Goal: the share of Ge replaced by Si at which GeSn (R3m) has a lattice parameter a of 4.2269 Å, within 0.0050 Å. Calculations with PBEsol in the unnamed plane-wave code. Only 0, 40, 60, 80 and 100 % are available as settings.

At 0 % the result is 4.3119 Å. Value too high at the extreme setting of the first run. That leaves settings on one side only. Next: 60 %, giving 4.2412 Å. By a linear estimate the target lies at about 72 %. Next run at 80 %, the nearest setting: 4.2157 Å. No setting meets the target. The target of 4.2269 Å lies between the results for 60 % and 80 %, but neither is within tolerance. Closest is 80 %, with 4.2157 Å. A straight line between the two results reaches the target at about 71 %.